At what pressure does CaIrS2O (Cmcm) reach a lattice parameter b of 11.315 Å, within 0.030 Å? Calculations with r2SCAN in VASP can answer that, as follows. Of all the settings one might want, only 0, 2.5, 5, 7.5 and 10 GPa can actually be computed.

The first calculation is at 5 GPa and yields 10.963 Å. So far the result is too low, and because pressure usually shortens the lattice parameters, the search moves to 2.5 GPa. That run gives 11.121 Å. From a straight line through the two most recent results, the target should be at about -0.6 GPa. The run at 0 GPa, as close as possible to that, gives 11.300 Å. This is within tolerance. The answer is 0 GPa, with 11.300 Å against the target of 11.315 Å, found in three runs.